The aim is to find, among 15 crystals that contain titanium, one whose formation energy is -0.71 eV/atom within 0.05 eV/atom. Candidates are done one at a time, with PET-MAD-S 1.6 in UPET. For each candidate, the volume per atom is already known from earlier calculations. The values follow.

| candidate | structure | volume per atom (Å³) |
|---|---|---|
| Hf3TiAl2C2 | P-6m2 | 15.8 |
| TiNbSiC | R3m | 13.5 |
| HfTi3N2 | Amm2 | 13.1 |
| Ti3InN4 | Pm-3m | 10.4 |
| TiCu4GeS6 | Cm | 18.4 |
| Ti2WSi6 | C2/m | 13.7 |
| Ti3Al2W3C4 | P-3m1 | 12.4 |
| TiTaZnPt | P4mm | 15.9 |
| HfTi2 | C2/m | 19.4 |
| Ti3SiGe2 | P6_3/mmc | 17.1 |
| TiTa3 | Cmmm | 17.9 |
| Ti3NbSi2Ge2 | Pm | 15.7 |
| Ti3AlSi2 | P6_3/mmc | 17.0 |
| ZrTiV2Si4 | Pmmm | 14.4 |
| TiTaAl2 | Amm2 | 16.3 |

Earlier results on crystals that contain titanium give a trend. Where the volume per atom is larger, the formation energy is mostly higher. The choice of candidate follows it.

HfTi3N2 goes first and gives -1.44 eV/atom. This is below the target. A candidate with a larger volume per atom is needed, and Ti3AlSi2 (17.0 Å³) is chosen. It gives -0.31 eV/atom. A linear estimate from the last two results gives a volume per atom of about 15.6 Å³. The nearest remaining candidate is Ti3NbSi2Ge2, with 15.7 Å³. Its result is -0.47 eV/atom. By a straight line through the last two results, the target lies near a volume per atom of 13.7 Å³. Ti2WSi6 comes closest among the rest (13.7 Å³) and gives -0.34 eV/atom. Against the rule of thumb, Ti2WSi6 moved the result further from the target. The volume per atom alone does not settle it. The search continues. Since the value exceeds the target, we move to a smaller volume per atom and take TiNbSiC, whose volume per atom is 13.5 Å³. The result is -0.70 eV/atom. This crystal meets the target of -0.71 eV/atom. The search stops here.